Problem: find the biaxial strain in the (0001) plane for which the volume per atom of YSc2N3 (P-3m1) equals 11.81 Å³ within a tolerance of 0.06 Å³. Calculations use PBEsol in VASP. Consider only -4.5, -3, -1.5 and 0 %, since runs at any other setting are not possible here.

Start with 0 %. The result is 12.20 Å³. With the value too high, the next setting is chosen on the side indicated by the fact that stretching a crystal usually gives it more volume. This is -1.5 %, and the result is 11.93 Å³. The value moved toward the target but did not reach it, so we continue to -3 %. The result is 11.65 Å³. Result. Between -3 % and -1.5 % there is no further setting, and the target 11.81 Å³ lies between their results. Neither is within the tolerance. The best available choice is -1.5 %, which gives 11.93 Å³. Interpolating linearly, the target corresponds to about -2.1 %.